Target: mean nearest-neighbour distance of 1.9886 Å for MgZn4O5 (Cm), within 0.0010 Å. Setting to vary: biaxial strain in the (100) plane. Calculations with MACE-MPA-0 in MACE 0.3.16. The available settings are -3.6, -2.4, -1.2 and 0 %. Nothing in between can be run.

First run at 0 %: 1.9963 Å. -1.2 % is next, because stretching a crystal usually moves its atoms apart and the value so far is too high. It gives 1.9886 Å. This is within the tolerance of the target. The search ends.